The mean nearest-neighbour distance of HfTiTaVSi8 (Cm) is to be brought to 2.4891 Å, within 0.0010 Å, by choosing the strain along [010] under uniaxial stress. Calculations use MACE-MPA-0 in MACE 0.3.16. Only the settings -1, 0, +1 and +2 % are available for calculation.

Run 1 is at 0 % and gives 2.4861 Å.

The last result was too low. The relevant physical fact is that stretching a crystal usually moves its atoms apart. Accordingly, +2 % was chosen next. This run gave 2.4960 Å.

Drawing a straight line through the last two runs gives about +0.6 %. At +1 %, the nearest available setting, the result is 2.4909 Å.

The search stops at the neighbouring settings 0 % and +1 %. The target of 2.4891 Å lies between the two results. Neither of them is within the tolerance. We report +1 % as the closest, with 2.4909 Å. A straight-line estimate between the two gives about +0.6 %.